This section follows a search among 10 crystals that contain titanium for a density of 6.234 g/cm³, within 0.100 g/cm³, in which the candidates are calculated one at a time with MACE-MPA-0 in MACE 0.3.16. For guidance we have the mean atomic mass of each candidate, which is known in advance and given in the following table.

| candidate | mean atomic mass (u) |
|---|---|
| ScTi4AlN2 (P-6m2) | 36.43 |
| HfTi4RuC2N4 (C2) | 45.92 |
| ZrTi2MoC4 (C2/m) | 41.37 |
| Ti5AlRuC3 (R3m) | 40.34 |
| TiMoN2 (Pmm2) | 42.96 |
| ZrTiGe2S8 (Immm) | 45.07 |
| Ti6C5 (C2/m) | 31.57 |
| LaTiAl2O6 (P4/mmm) | 33.67 |
| Ti2TaN3 (Cm) | 53.12 |
| LuTiB4 (Immm) | 44.35 |

In earlier results for crystals that contain titanium, the mean atomic mass and the density have mostly risen together, so that a higher mean atomic mass points to a higher density. This serves as a guide for the search.

A first calculation, for LuTiB4, gives 7.447 g/cm³. This is too high, so a crystal with a lower mean atomic mass comes next: Ti5AlRuC3, whose mean atomic mass is 40.34 u. It gives 5.282 g/cm³. Joining the last two results by a straight line suggests a mean atomic mass of about 42.10 u for the target. Among the crystals not yet calculated, ZrTi2MoC4, with 41.37 u, lies nearest, and its result is 6.268 g/cm³. With this value inside the tolerance, the crystal in question has been found.